Searching crystals that contain aluminium for a given longitudinal speed of sound

The search covers 10 crystals that contain aluminium. For each candidate, CP2K calculates the longitudinal speed of sound with PBEsol. The target is 3.7 km/s, with a tolerance of 0.1 km/s.

The following table lists the volume per atom of each candidate. These values come from earlier calculations.

| candidate | structure | volume per atom (Å³) |
|---|---|---|
| AlIn2As2P | Imm2 | 25.806 |
| AlAs | zinc blende | 23.521 |
| TaAl3 | I4/mmm | 15.745 |
| ScAl2 | cubic Laves | 17.969 |
| Al3SbAs2 | P3m1 | 25.622 |
| Al4As3P | P-43m | 22.682 |
| AlPd3 | Cu3Au type | 14.392 |
| GaAlAs2 | R3m | 23.389 |
| AlIn3O6 | R3 | 11.762 |
| LiAlCd2Se4 | I-42m | 25.977 |

In earlier results for crystals that contain aluminium, the volume per atom and the longitudinal speed of sound mostly move in opposite directions. Candidates with a larger volume per atom are therefore expected to have a lower longitudinal speed of sound. This guides the choice.

Candidate one is TaAl3. It yields 6.3 km/s. The value exceeds the target. A crystal with a larger volume per atom is chosen next: LiAlCd2Se4, at 25.977 Å³. It gives 3.8 km/s. Its result matches the target of 3.7 km/s within the tolerance. This crystal is the one sought.